A search through crystals of space group Immm that contain oxygen for a wanted shear modulus

To find the crystal among 11 crystals of space group Immm that contain oxygen whose shear modulus is 86.2 GPa, within 3.0 GPa, the candidates were calculated one by one with the unnamed code at the PBE level.

For each of the candidates, the mean nearest-neighbour distance had already been calculated previously, and the values are listed below.

```
candidate	mean nearest-neighbour distance (Å)
HfSi3O8	1.818
Mg3Zn2O5	2.126
TiVW2O8	1.965
Mg3Cd2O5	2.162
Li2Ag2SO	2.104
GeSnO4	1.950
Si3SnO8	1.812
Zr3HfO8	2.109
Si3GeO8	1.788
Zr2NbO6	2.185
Zr2HfO6	2.209
```

Earlier results for crystals of space group Immm that contain oxygen show that those with a larger mean nearest-neighbour distance mostly have a lower shear modulus, and this trend was used to guide the choice of candidates. I started with Zr3HfO8, and its shear modulus comes out as 94.7 GPa. The value is above the target, so the search moves to a candidate with a larger mean nearest-neighbour distance. This is Mg3Cd2O5, whose mean nearest-neighbour distance is 2.162 Å, and it gives 71.2 GPa. From a linear estimate based on the last two results, the target lies at a mean nearest-neighbour distance of about 2.128 Å. I therefore chose Mg3Zn2O5, the nearest remaining candidate with 2.126 Å, which gives 85.5 GPa. As this falls within the allowed deviation from 86.2 GPa, this crystal is the one that was sought, and the search stopped here.